To find the biaxial strain in the (001) plane that brings the volume per atom of Sc3InN4 (I4/mmm) to 11.84 Å³ (within 0.02 Å³), I ran a series of PBEsol calculations in Quantum ESPRESSO. Runs are only possible at -1, 0, +1 and +2 %, so I'll stick to those.

At 0 % the first calculation gives 11.52 Å³.

The current value is too low. I went to +1 % because stretching a crystal usually gives it more volume, and that run returned 11.67 Å³.

The straight line through the last two results hits the target around +2.1 %. The closest setting is +2 %, and that gives 11.83 Å³.

This is close enough to 11.84 Å³, so no further runs were needed.

The table below lists all of these runs in the order I ran them.

| strain (%) | volume per atom (Å³) |
|---|---|
| 0 | 11.52 |
| 1 | 11.67 |
| 2 | 11.83 |